Finding the pressure that gives NbRu (P4/mmm) a wanted mean nearest-neighbour distance

At which pressure does the mean nearest-neighbour distance of NbRu (P4/mmm) reach 2.7215 Å, within 0.0020 Å? We answer this with rSCAN calculations in VASP. Only the settings 0, 3, 6 and 12 GPa are available for runs.

We start at 3 GPa and get 2.7306 Å. The current value is too high. Since pressure usually brings the atoms closer together, we choose 12 GPa, and the result is 2.7014 Å. A linear estimate from the last two runs points to about 5.8 GPa, so we run at 6 GPa, the closest setting, and get 2.7204 Å. That is close enough to 2.7215 Å, so we stop.